**How to pick, from films with (10-10) faces that contain germanium, a crystal with a given density of states near the Fermi level**

Suppose we need a crystal with a density of states near the Fermi level of 0.40 states/eV per atom, within 0.02 states/eV per atom, and we have 9 films with (10-10) faces that contain germanium to choose from. The density of states near the Fermi level is calculated with PBE in VASP 6.6.1, one candidate at a time.

The mean nearest-neighbour distance of each candidate is already known from earlier calculations, and the table below lists it.

| candidate | crystal structure | film | mean nearest-neighbour distance (Å) |
|---|---|---|---|
| Ni2Ge3(10-10) | P-3m1 | 3.5 Å | 2.339 |
| Ni2Ge(10-10) | P6_3/mmc | 10.5 Å | 2.382 |
| GePb2C(10-10) | P6_3mc | 7.1 Å | 2.439 |
| FeGe(10-10) | P6/mmm | 5.7 Å | 2.421 |
| TiPdGe(10-10) | P-62m | 15.4 Å | 2.572 |
| Mg5Ge(10-10) | R32 | 9.4 Å | 2.843 |
| Cr3Ge3Te4S2(10-10) | – | 11 Å, S at the surface | 2.609 |
| Cr3GeSb2(10-10) | – | 10 Å, Ge at the surface | 2.623 |
| CrGeTe2(10-10) | P-3m1 | 10.8 Å | 2.825 |

A helpful pattern comes from earlier results for films with (10-10) faces that contain germanium: when the mean nearest-neighbour distance is larger, the density of states near the Fermi level is mostly lower. We use this to decide where to look.

To get started, we calculate Ni2Ge(10-10) and obtain 0.70 states/eV per atom.

To bring the value down toward the target, we pick a crystal with a larger mean nearest-neighbour distance, namely Cr3GeSb2(10-10) with 2.623 Å. It yields 0.63 states/eV per atom.

Since the result is too high, the next candidate should have a larger mean nearest-neighbour distance. Mg5Ge(10-10), at 2.843 Å, gives 0.41 states/eV per atom.

So this is the crystal we were looking for, with a result close enough to 0.40 states/eV per atom. The search took three runs.